For MgZrTiO5 (Amm2), we looked for the shear strain between [100] and [010] at which the minimum direct gap was 3.11 eV, give or take 0.01 eV. We ran LDA in CP2K at one setting after another. The structures used here came from an earlier relaxation with r2SCAN. We could only run calculations at 0, +1.5, +3 and +4.5 %, so we limited the search to these settings.

We started at +1.5 % and got 3.14 eV. That was too high. To learn which way the value changed, we ran a second calculation at +4.5 %, which gave 3.04 eV. We drew a straight line through the last two results. It crossed the target at about +2.4 %, so we ran the nearest available setting, +3 %, and got 3.09 eV. No available setting gave a value within the tolerance. The target of 3.11 eV was between the results for +1.5 % and +3 %, and since these two were neighbours, there was nothing left to test between them. We recorded +3 % as the closest, with 3.09 eV, and noted that a straight line between the two results crossed the target at about +2.4 %.